The volume per atom of 14 crystals of space group Pc that contain sulfur is calculated one by one with PBEsol in VASP until one comes within 0.400 Å³ of 25.416 Å³. For every candidate, the mean atomic mass is known in advance. The values are as follows.

| candidate | mean atomic mass (u) |
|---|---|
| Pd2TeSeS2 | 81 |
| Bi4SeS | 158 |
| CaZrCu2S4 | 48 |
| BaHg2Si2S7 | 68 |
| SnSeS | 77 |
| CdCu2SnSe2S2 | 73 |
| Pd2TeS3 | 73 |
| Ru2SnSeS2 | 77 |
| CaZrAu2S4 | 82 |
| ZrHfS4 | 66 |
| ZnCd2HgS4 | 77 |
| Sb4SeS | 100 |
| Cu3PS4 | 44 |
| Li2Ga2SO3 | 29 |

Earlier results for crystals of space group Pc that contain sulfur show that those with a higher mean atomic mass mostly have a larger volume per atom. This guides the choice of the next candidate.

The first result is that of Li2Ga2SO3: 12.581 Å³. With the value too low, a candidate with a higher mean atomic mass follows. Sb4SeS, whose mean atomic mass is 100 u, gives 25.695 Å³. This is the crystal sought, since its result meets the target of 25.416 Å³.